Using SIESTA 5.4.2 with PW91, we search for the shear strain between [11-20] and [1-100] at which the mean nearest-neighbour distance of Ca2HN (P-3m1) equals 2.4626 Å, allowing 0.0020 Å. Runs can be performed at 0, +1.5, +3 and +4.5 %, but not at any intermediate setting.

At 0 %, the first result is 2.4745 Å.

The first run used an end setting of the range and gave a value that is too high, so only settings on one side remain. We therefore continue with +1.5 %, which gives 2.4634 Å. The run at +1.5 % gives 2.4634 Å and meets the target, so the search ends after two runs.